# Determination of the share of N replaced by P at which BC2N (Pmm2) attains a target maximum zone-centre vibration frequency

The aim is to find the share of N replaced by P at which the maximum zone-centre vibration frequency of BC2N (Pmm2) equals 1149 cm⁻¹ to within 8 cm⁻¹. Calculations were performed with PET-OMAD-S in UPET 0.3.1. The computed settings are restricted to 0, 33.3, 66.7 and 100 %.

At 100 %, the first calculation yields 1047 cm⁻¹. An end setting was used first and its value is too low. Only one side is left to search, and 33.3 % comes next, with 1165 cm⁻¹. Since the results at 33.3 % and 100 % bracket the target, 66.7 % was chosen next. It gives 1123 cm⁻¹. The search ends without a setting within the tolerance. The target of 1149 cm⁻¹ falls between the results at 33.3 % and 66.7 %, which are neighbours. Of these, 33.3 % comes closest with 1165 cm⁻¹. A linear estimate puts the target at about 46 %.